At which share of Si replaced by In does the lattice parameter c of Si2GeSn (P3m1) reach 7.142 Å, within 0.020 Å? Calculations with r2SCAN in VASP 6.6.1 answer this. We can run at 0, 5.56, 12.5 and 25 % and at no other setting.

Starting at 0 %, we obtain 6.749 Å. Since the first run was already at an end of the range and came out too low, all remaining settings lie on one side. 12.5 % is next and gives 6.908 Å. From a straight line through the last two runs, the estimate is 30.9 %. The run at 25 %, nearest to it, gives 7.137 Å. The result is within tolerance, which ends the search after three runs.